The task is to find which of 10 crystals of space group Pmmm has a density of states near the Fermi level of 1.12 states/eV per atom, to within 0.05 states/eV per atom. Calculations with vdW-DF-cx in VASP 6.6.1 give the density of states near the Fermi level of one candidate at a time. Each candidate's mean atomic mass is known in advance, as the following table shows.

| candidate | mean atomic mass (u) |
|---|---|
| CoNiPtRu | 103 |
| NiPtIrRu | 137 |
| MnFeCoNi | 57 |
| Ti2SiGe | 49 |
| Ta3WC4 | 97 |
| FeCoNiPt | 92 |
| NiPdPtRu | 115 |
| FeCoNiPd | 70 |
| MnNiPtRu | 102 |
| Ta3VC4 | 80 |

Earlier results indicate that, within crystals of space group Pmmm, the density of states near the Fermi level is mostly higher where the mean atomic mass is higher. This trend guides the selection. We begin with FeCoNiPt and obtain 0.73 states/eV per atom. Too low, so we pick a crystal with a higher mean atomic mass. The choice is CoNiPtRu, at 103 u, which gives 1.68 states/eV per atom. The last two results, joined by a straight line, reach the target at a mean atomic mass of about 97 u. Next comes Ta3WC4, the closest left at 97 u, which gives 0.36 states/eV per atom. A linear estimate calls for a mean atomic mass of about 100 u. The nearest candidate still untried is MnNiPtRu, at 102 u, and its result is 1.12 states/eV per atom. This matches the target of 1.12 states/eV per atom, and the search stops after four runs.